### On the volume per atom required for a prescribed pressure of Ba (diamond)

At which volume per atom does the pressure of Ba (diamond) attain 1.3 GPa, within a tolerance of 0.3 GPa? This question is addressed by r2SCAN calculations in VASP. Calculations could be carried out only at 35.342, 50.166, 52.348 and 54.529 Å³.

An initial calculation at 50.166 Å³ yields 2.1 GPa. The current value is too high. As a smaller volume means a higher pressure, the appropriate next setting is 52.348 Å³, for which the calculation returned 1.2 GPa. The result agrees with the target of 1.3 GPa within the tolerance, which concludes the search.